### Pressure and the density of SiGe2C (P3m1)

For SiGe2C (P3m1), the question was at which pressure its density would equal 4.589 g/cm³, within 0.030 g/cm³. It was answered with PBE calculations run in VASP 6.6.1. No runs were possible at settings other than 0, 4, 8, 12 and 16 GPa.

The search began at 0 GPa, which gave 4.213 g/cm³. The last value was too low. The next setting, 4 GPa, was taken from the side indicated by the fact that pressure raises the density, and the run gave 4.417 g/cm³. The straight line through the two latest points met the target at about 7.4 GPa. At 8 GPa, the nearest available setting, the result was 4.598 g/cm³. That value was close enough to 4.589 g/cm³, and the search stopped there, having taken three runs.